We determine, with PBEsol in the unnamed plane-wave code, the biaxial strain in the (001) plane at which InAgSe2 (I-42d) attains a density of 5.82 g/cm³ to within 0.01 g/cm³. Calculations are available only at -2, -1, 0, +1 and +2 %.

At +2 %, the result is 5.74 g/cm³. The current value is too low, and stretching a crystal usually lowers its density. The search therefore moves to +1 %, with 5.76 g/cm³. A linear estimate from the last two runs points to about −2.0 %. We run the nearest setting, −2 %, and obtain 5.86 g/cm³. Linear estimation puts the target at about −0.8 %. The nearest setting available is −1 %, giving 5.82 g/cm³. This satisfies the tolerance, and the search is complete after four runs.

The following table collects all runs above, in order of execution.

| strain (%) | density (g/cm³) |
|---|---|
| 2 | 5.74 |
| 1 | 5.76 |
| −2 | 5.86 |
| −1 | 5.82 |